At which thickness of a film with (100) faces does the mean nearest-neighbour distance of TaNbN2 (Imm2) come to 2.1090 Å, within 0.0020 Å? This is answered with calculations in VASP 6.6.1, using PBE. Calculations are available only at 4.4, 5.9, 7.4 and 8.9 Å.

The first setting tried is 7.4 Å. The calculation gives 2.1474 Å. The result is above the target. A single run gives no direction. So a second run follows at 8.9 Å, and it gives 2.1578 Å.

The change moved away from the target. So the search turns to 4.4 Å, on the other side. The result is 2.1091 Å. This is within the tolerance of the target. The search stops here.

All runs from this section appear in the table below. They are given in the order in which they were made.

| thickness (Å) | mean nearest-neighbour distance (Å) |
|---|---|
| 7.4 | 2.1474 |
| 8.9 | 2.1578 |
| 4.4 | 2.1091 |